### Screening crystals of four elements for a target effective hole mass

Target: an effective hole mass of 0.35 mₑ within 0.05 mₑ, among 11 crystals of four elements. Each candidate is calculated in turn with PBEsol in VASP. From previous calculations, the candidates have the following minimum direct gaps:

| candidate | structure | minimum direct gap (eV) |
|---|---|---|
| Ba3Na3BiP2 | P-6 | 0.45 |
| Ca2SiSnP4 | I-4 | 1.72 |
| NaLaTa2O7 | P4/mmm | 2.26 |
| CdCu2SiSe4 | I-42m | 0.35 |
| ZnPbTeSe | R3m | 1.32 |
| ScAlIn2N4 | P3m1 | 0.95 |
| Hf2SiSnO8 | Immm | 2.05 |
| Zn2Al3InO8 | R-3m | 2.90 |
| MgAlInO4 | Imma | 2.63 |
| Ca2TiSnO6 | R3m | 3.15 |
| AlGa4AsP4 | Imm2 | 1.36 |

Among crystals of four elements, those with a larger minimum direct gap have mostly had a larger effective hole mass in earlier results, which guides the search.

For Zn2Al3InO8, the first candidate, effective hole mass is 1.76 mₑ.

The result is too high, which points to a smaller minimum direct gap. The next candidate is therefore CdCu2SiSe4, with a minimum direct gap of 0.35 eV, and it gives 0.16 mₑ.

A straight line through the last two results puts the target at a minimum direct gap of about 0.65 eV. Nearest among those left is Ba3Na3BiP2 (0.45 eV), giving 0.20 mₑ.

Below the target, so a larger minimum direct gap is tried next. ScAlIn2N4, at 0.95 eV, gives 0.54 mₑ.

Search ended without a match after four runs. The results so far and the search rule place the wanted minimum direct gap between 0.45 eV and 0.95 eV, but no untried candidate falls in that range. Closest result: Ba3Na3BiP2, with 0.20 mₑ.